The task was to find the biaxial strain in the (0001) plane at which the density of GaGe2SbTe5 (P3m1) reached 6.29 g/cm³, within 0.01 g/cm³. This was determined with rev-vdW-DF2 calculations in VASP 6.6.1. The available runs covered -0.75, 0, +0.75 and +1.5 %, and nothing in between or beyond.

The search started at 0 %, which gave 6.33 g/cm³. Because stretching a crystal usually lowers its density, and because the value so far was too high, the search continued with +1.5 %. This run gave 6.26 g/cm³. A straight-line estimate through the last two results gave roughly +0.86 %. Rounded to the nearest available setting, +0.75 %, this yielded 6.30 g/cm³. That value lay within the tolerance, and the search was closed.